## A worked search through crystals that contain silicon for a given minimum direct gap

The question is which of 10 crystals that contain silicon has a minimum direct gap of 2.94 eV, within 0.10 eV. It is answered by calculating the minimum direct gap of the candidates one by one, with PBE in CP2K. The mean nearest-neighbour distance of each candidate is known from earlier calculations and is listed in the following table.

| candidate | structure | mean nearest-neighbour distance (Å) |
|---|---|---|
| SiC5 | P3m1 | 1.5948 |
| Si9Sn | Cm | 2.3847 |
| RbAlSiO4 | P6_3 | 1.8615 |
| BaSiN2 | Cmce | 2.0228 |
| SiGe3O8 | C2/m | 1.8467 |
| HfSi2SnO8 | Pm | 1.8730 |
| Ca6SiGeO2 | Imm2 | 2.5262 |
| Si5Ge | C2/m | 2.3701 |
| Si3Sn2O10 | Imm2 | 1.6948 |
| SiGe2SnS5 | Cm | 2.3606 |

Among crystals that contain silicon, a larger mean nearest-neighbour distance has mostly been found together with a smaller minimum direct gap in earlier results. The search is guided by this rule.

A value of 3.47 eV is obtained for SiC5, the first candidate.

This result is too high, so a crystal with a larger mean nearest-neighbour distance is chosen next: Si3Sn2O10, whose mean nearest-neighbour distance is 1.6948 Å. It gives 2.99 eV.

This result lies within the tolerance, and the search among the crystals is stopped here after two runs.